Search among crystals of space group R3 for a target minimum optical phonon frequency

Target: a minimum optical phonon frequency of 66.02 cm⁻¹, within 4.00 cm⁻¹. Candidates: 13 crystals of space group R3. Each is calculated in turn with PET-OMat-S in UPET.

Earlier calculations give the bulk modulus of each candidate:

| candidate | bulk modulus (GPa) |
|---|---|
| ScFe2RuO6 | 187 |
| Fe3Co3Pd | 156 |
| TiAlBi2O6 | 109 |
| AlFe2SbO6 | 172 |
| Co3PdSi3Ge | 181 |
| Ta3MoO6 | 221 |
| Sc2AlBiO6 | 159 |
| Al5GaN6 | 189 |
| InFeBi2O6 | 99 |
| MgTiSb2S6 | 39 |
| Hf2FeAgO6 | 157 |
| Co3PtSi3Ge | 192 |
| Co3NiSi3Ge | 190 |

Among crystals of space group R3, those with a higher bulk modulus mostly have a higher minimum optical phonon frequency. The search uses this.

Starting with Co3PdSi3Ge gives a minimum optical phonon frequency of 117.37 cm⁻¹. This is too high. The next candidate is TiAlBi2O6, whose bulk modulus is lower, at 109 GPa. It gives 66.40 cm⁻¹. This crystal meets the target. Done.